The task is to find, among 9 crystals of space group R3m, a crystal whose minimum optical phonon frequency is 43 cm⁻¹, to within 4 cm⁻¹. Each candidate is calculated in turn with LDA in VASP 6.6.1. The table below lists the mean nearest-neighbour distance of each candidate, taken from earlier calculations.

| candidate | mean nearest-neighbour distance (Å) |
|---|---|
| Ga4InN5 | 1.94 |
| HfSiC2 | 1.95 |
| AlSbAsP | 2.46 |
| B2PN | 1.67 |
| CdSnN2 | 2.07 |
| Al2CS | 2.02 |
| In2SeS | 2.56 |
| InBAs2 | 2.21 |
| ZnSnN2 | 2.02 |

In earlier results for crystals of space group R3m, the mean nearest-neighbour distance and the minimum optical phonon frequency have mostly moved in opposite directions, so that a larger mean nearest-neighbour distance usually means a lower minimum optical phonon frequency. We follow this pattern when choosing the next candidate.

1. The search starts with Al2CS, which gives 144 cm⁻¹.
2. Too high. AlSbAsP, with a larger mean nearest-neighbour distance of 2.46 Å, comes next. It yields 42 cm⁻¹.

This matches the target within the tolerance, so this crystal is the one we were looking for.